### Locating the pressure at which LiGaTe2 (I-42d) attains a target elastic constant C11

We determine the pressure at which the elastic constant C11 of LiGaTe2 (I-42d) reaches 49 GPa to within 1 GPa, using PBEsol calculations in VASP 6.6.1. No settings other than 0, 0.5, 1 and 2 GPa were included in the calculations.

The first calculation, at 0.5 GPa, gives 43 GPa. The value so far is below the target. To establish the direction of change, a second run is made at 1 GPa, returning 45 GPa.

A linear estimate based on the last two runs places the target near 2.00 GPa. The closest setting available is 2 GPa, which yields 49 GPa. This value meets the target within the tolerance, and no further calculations are required.